# Solution: choosing the biaxial strain in the (0001) plane that gives ZnSiN2 (R3m) its wanted minimum direct gap

The task is to find the biaxial strain in the (0001) plane at which ZnSiN2 (R3m) has a minimum direct gap of 1.21 eV, within 0.02 eV. The runs use LDA in SIESTA. Only the following settings are available: -2.4, -1.2, 0, +1.2 and +2.4 %.

The first run, at 0 %, gives 1.02 eV. Too low so far. A second run at -1.2 %, needed to see the direction, gives 1.13 eV. Drawing a straight line through the last two results puts the target at about -2.1 %, so -2.4 % is run next and gives 1.22 eV. That result is close enough to the target of 1.21 eV, and the search stops after three runs.